PBE calculations in VASP 6.6.1 are used to find the pressure at which NbGa3 (I4/mmm) has a density of 8.597 g/cm³, to within 0.040 g/cm³. Runs are limited to 0, 5, 10 and 15 GPa.

Run 1 at 0 GPa yields 7.796 g/cm³. So far the result is too low. Because pressure raises the density, the search moves to 5 GPa. The result there is 8.093 g/cm³. The last two points put the target near 13.5 GPa on a straight line. Run at 15 GPa, the nearest available, gives 8.595 g/cm³. This is within the tolerance, so the search ends.